Question: which of 14 crystals that contain lanthanum has a mean nearest-neighbour distance of 2.554 Å, within 0.050 Å? The mean nearest-neighbour distance is calculated with PET-MAD-S 1.6 in UPET, one candidate at a time. For every candidate, the mean atomic mass is already known. It is listed below.

| candidate | structure | mean atomic mass (u) |
|---|---|---|
| La3Ti2AlO9 | P4/mmm | 45.6 |
| La2ScTaO7 | Cmmm | 56.0 |
| La2CdS4 | I-42d | 74.1 |
| La4BiSb | I4mm | 147.7 |
| La2O3 | P-3m1 | 65.2 |
| La2Be3P4 | P-6m2 | 47.6 |
| La3Au4Sn4 | Immm | 152.7 |
| La2SeNF | C2/m | 78.0 |
| LaGaPt2Ge | Pmm2 | 134.3 |
| La4MgZn3 | Im-3m | 97.0 |
| La8Te | P-62m | 137.7 |
| KLaC2O6 | Cm | 29.8 |
| LaGaPt | P-62m | 134.6 |
| LaBi2 | Cmce | 185.6 |

Earlier results for crystals that contain lanthanum show that a higher mean atomic mass mostly goes with a larger mean nearest-neighbour distance. This guides the choice.

First candidate: La8Te, with 3.448 Å. This is too high. The next candidate is La2ScTaO7, whose mean atomic mass is lower, at 56.0 u. It gives 2.133 Å. A straight line through the last two points meets the target near a mean atomic mass of 82.2 u. Among those left, La2SeNF is nearest with 78.0 u. Its result is 2.537 Å. This is the crystal searched for. The search ends.